Here the task is to pick, out of 16 crystals of space group Cmcm, one whose density is 6.4 g/cm³, within 0.3 g/cm³. Each candidate is run separately with PBE in CP2K 2026.2. Each candidate's mean atomic mass is already available and listed here.

| candidate | mean atomic mass (u) |
|---|---|
| CaSn | 79 |
| ZrCu | 77 |
| K2NiAs2 | 57 |
| LiClO4 | 18 |
| NbP | 62 |
| CsAgO | 86 |
| Si | 28 |
| LiTaO3 | 47 |
| HfPt | 187 |
| ScSi | 37 |
| YRe2SiC | 100 |
| CsLaZnTe3 | 120 |
| ZrTlCuS3 | 76 |
| SrAg2Hg | 126 |
| ScGe | 59 |
| CsCu2Cl3 | 61 |

Going by earlier results for crystals of space group Cmcm, those with a higher mean atomic mass mostly have a higher density. This guides which one to try. A first run on LiClO4 yields 2.2 g/cm³. Since the result is below the target, I picked NbP, with a higher mean atomic mass of 62 u, and got 6.6 g/cm³. This crystal matches 6.4 g/cm³ within tolerance, which ends the search.